We have 10 crystals that contain potassium and want one with a band gap of 3.420 eV, allowing 0.200 eV. Calculations with HSE06@PBE in GPAW 26.7.0 are made for one candidate at a time. Before these calculations, the structures were relaxed with a different method, PBEsol.

We start from the mean atomic mass of the candidates, known in advance and given in the following table.

| candidate | structure | mean atomic mass (u) |
|---|---|---|
| RbKZn2F6 | P4/mmm | 37 |
| RbKCd2F6 | P4/mmm | 46 |
| KNa3Br2O | Immm | 41 |
| KNa3F4 | Pm-3m | 23 |
| KMgF3 | cubic perovskite | 24 |
| RbKHg2F6 | P4/mmm | 64 |
| KO | P6_3/mmc | 28 |
| K2PtCl4 | P4/mmm | 59 |
| KLi4NbO5 | P-1 | 22 |
| K4ClF3 | Pm-3m | 31 |

We let earlier results for crystals that contain potassium guide the choice. In those, a higher mean atomic mass mostly came with a smaller band gap.

1. The search opens with KMgF3. Its band gap is 9.535 eV.
2. This is too high, so we turn to a crystal with a higher mean atomic mass: RbKHg2F6, whose mean atomic mass is 64 u. It gives 2.390 eV.
3. A linear estimate from the last two results points to a mean atomic mass of about 58 u. Of those left, K2PtCl4 is nearest at 59 u. It gives 3.381 eV.

That is close enough to the target of 3.420 eV, so this crystal is our answer.